Selection among crystals of space group P6_3mc that contain lead by volume per atom

The search covers 11 crystals of space group P6_3mc that contain lead. Its aim is a volume per atom of 28.08 Å³, within 0.80 Å³. Each step is one calculation with PBE in VASP 6.6.1. Already known for all candidates is the mean atomic mass. It appears in the table.

```
candidate  mean atomic mass (u)
SiPb3                     162.4
MnPbS3                     71.7
ZnPbTe2                   131.9
CdPbSeS                   107.7
ErCoPb                    144.5
SiPbC2                     64.8
Ge3Pb                     106.3
GePb2C                    124.8
Y3Mn8Pb4                  102.3
AgPbN                     109.7
GaPb3PO7                   69.5
```

Among crystals of space group P6_3mc that contain lead, a higher mean atomic mass mostly goes with a larger volume per atom. This rule comes from earlier results. It is used to pick the next candidate. First, CdPbSeS is calculated. It gives 29.68 Å³. This is above the target. The next candidate should have a lower mean atomic mass. The choice is Y3Mn8Pb4 (102.3 u), which gives 19.42 Å³. The value is too low. The search moves to a higher mean atomic mass. For Ge3Pb, with 106.3 u, the result is 28.44 Å³. This crystal is the one that was looked for.